Searching crystals of four elements for a target maximum zone-centre phonon frequency without LO shift

Using PBEsol in VASP, we go through 17 crystals of four elements one by one, looking for a maximum zone-centre phonon frequency without LO shift of 1182 cm⁻¹ within 30 cm⁻¹. For every candidate, the mean atomic mass is known in advance. Here they are:

| candidate | structure | mean atomic mass (u) |
|---|---|---|
| SiGe2SnO8 | C2 | 35.0 |
| KAg2PS4 | I-42m | 51.8 |
| Ta2WMoP4 | Pmm2 | 95.7 |
| La2Al2InSb | Imm2 | 94.7 |
| Al7Sb2As2P3 | R3m | 48.2 |
| SrCaTi2O6 | Amm2 | 31.9 |
| CaZn2Cd3S6 | P3m1 | 58.4 |
| Al3CuAs2Se2 | P-4m2 | 56.5 |
| GaSbAsP | P3m1 | 74.3 |
| AlIn4Sb3As2 | Cm | 100.1 |
| SrHfRu4Si4 | C2/m | 78.3 |
| SiGe2SnO8 | Pmmm | 35.0 |
| Al4BiSbP2 | Pmm2 | 62.6 |
| ZrTiPb2O6 | R3m | 64.9 |
| SrLi2PbH6 | P4/mmm | 31.5 |
| CrAgTeSe | R3m | 91.6 |
| TiRuCN | P3m1 | 43.7 |

In earlier results for crystals of four elements, the ones whose mean atomic mass is higher mostly have a maximum zone-centre phonon frequency without LO shift that is lower, so the mean atomic mass is a useful guide here.

First up is Al7Sb2As2P3, with a maximum zone-centre phonon frequency without LO shift of 449 cm⁻¹. Below the target. SrLi2PbH6 has a lower mean atomic mass, 31.5 u, and gives 1200 cm⁻¹. This crystal meets the requirement, which finishes the search after two runs.